# Which of the crystals of space group Pmc2_1 has the wanted shear modulus

Goal: a shear modulus of 20.52 GPa, within 3.00 GPa, among 14 crystals of space group Pmc2_1. The shear modulus comes from PET-MAD-S 1.6 calculations in UPET 0.3.1, one candidate at a time.

Earlier calculations provide the mean nearest-neighbour distance for all candidates, listed here.

| candidate | mean nearest-neighbour distance (Å) |
|---|---|
| Al2PN | 2.03 |
| SrLi2CdSb2 | 2.91 |
| GaBP2 | 2.08 |
| Cs2Pb2I3Br3 | 3.23 |
| SrTaNO2 | 2.08 |
| LaTiSi2 | 2.60 |
| In2PN | 2.27 |
| PtIrGe2 | 2.47 |
| HfVB2 | 2.08 |
| Al4RuOs | 2.58 |
| ZnCdTe2 | 2.70 |
| MgZnSe2 | 2.49 |
| Ga2PN | 2.07 |
| ZrRuSi2 | 2.51 |

Among crystals of space group Pmc2_1, the mean nearest-neighbour distance and the shear modulus have mostly moved in opposite directions in earlier results: where the mean nearest-neighbour distance is larger, the shear modulus is usually lower. The search uses this as a guide.

The calculation for Ga2PN, the first candidate, gives 69.26 GPa. Since the value is too high, a larger mean nearest-neighbour distance is needed. PtIrGe2 has 2.47 Å and gives 64.78 GPa. Too high, so I pick SrLi2CdSb2, whose mean nearest-neighbour distance is larger at 2.91 Å. Its result is 18.12 GPa. The search is complete after three runs, since this crystal is the one that was looked for.